This entry records a search among 9 crystals of space group I-4m2 for one with a formation energy of −2.97 eV/atom, to within 0.10 eV/atom. Candidates are calculated one after another using SevenNet-0+D3(BJ) in SevenNet. The candidates and their mean nearest-neighbour distance, as obtained in earlier calculations, are as follows.

```
candidate   mean nearest-neighbour distance (Å)
ZrHfTi2O8                                 1.860
ScTaSiGeO8                                1.756
Be4CdSe5                                  2.267
Ge2CO2                                    1.845
ZnHg2Te2Se                                2.669
Sc2AlInN4                                 2.128
In3As2P                                   2.596
HfSiO4                                    1.839
ScTaSi2O8                                 1.706
```

In earlier work on crystals of space group I-4m2, crystals with a larger mean nearest-neighbour distance have mostly shown a higher formation energy. The next candidate is chosen with this in mind. First, Be4CdSe5 was calculated, giving −0.71 eV/atom. The value lies above the target. The next calculation was for ScTaSi2O8, which has a smaller mean nearest-neighbour distance (1.706 Å), and the result was −3.03 eV/atom. The result matches the target of −2.97 eV/atom, so this is the crystal that was looked for. The search took two runs.